The aim is to find which of 13 crystals that contain gallium has a maximum zone-centre phonon frequency without LO shift of 639 cm⁻¹, to within 20 cm⁻¹. The maximum zone-centre phonon frequency without LO shift is calculated with MACE-MPA-0 in MACE, one candidate at a time.

Earlier calculations provide the bulk modulus of every candidate, as listed in the following table.

```
candidate,bulk modulus (GPa)
GaIn2Sb3 (P3m1),43
Ga2Cu3Ag3 (P-6m2),98
AlGaRu2 (P4/mmm),192
GaAgSe2 (I-42d),46
Sc5GaN6 (C2/m),197
Ba4TaGaO8 (C2/m),97
GaIn2Cu3O6 (C2/m),122
AlGa4BAs6 (Cm),69
GaIn4As2P3 (R3m),60
GaIn2As2P (Imm2),59
GdGaO3 (R3c),121
AlGa4As5 (R3m),69
YGaO3 (R32),158
```

Earlier results for crystals that contain gallium show that those with a higher bulk modulus mostly have a higher maximum zone-centre phonon frequency without LO shift. This trend, which holds for crystals that contain gallium, guides the choice of candidates.

The first candidate is GaAgSe2, with a maximum zone-centre phonon frequency without LO shift of 215 cm⁻¹.

Since the result falls short of the target, AlGaRu2 is chosen next for its higher bulk modulus of 192 GPa. Its value is 294 cm⁻¹.

That falls short, so the next candidate is Sc5GaN6, with a higher bulk modulus of 197 GPa. The calculation gives 629 cm⁻¹.

The search therefore ends here, after three runs, with this crystal as the answer.